# Finding the pressure that gives TaNb2VO10 (Pm) the effective electron mass I want

To find the pressure at which TaNb2VO10 (Pm) has an effective electron mass of 1.590 mₑ (within 0.020 mₑ), I ran a series of PBE+U calculations with SIESTA 5.4.2. Runs are only possible at 0, 4, 8 and 12 GPa, so the answer has to come from one of those settings.

A first calculation at 0 GPa comes out at 1.795 mₑ. The first run used the setting at the very end of the range, and its result was too high, so the search continued with the settings on the only side left, beginning with 4 GPa. It gave 1.589 mₑ. The result is within the tolerance, which ends the search after two runs. Interpolated from the runs, exactly 1.590 mₑ corresponds to around 3.98 GPa.